The goal is an in-plane stress of 2.673 GPa for HoGa3Cd2Co (P-4m2), within 0.300 GPa. We vary the biaxial strain in the (001) plane and calculate each setting with PBE in VASP. We can run the calculations only at -3, -1.5, +1.5 and +3 %.

Starting at -1.5 %, we obtain -1.726 GPa. The current value is too low. Physics tells us that more stretching needs more tensile stress. On that basis we pick +3 % next and get 2.655 GPa. The result falls within the tolerance, and we stop after two runs.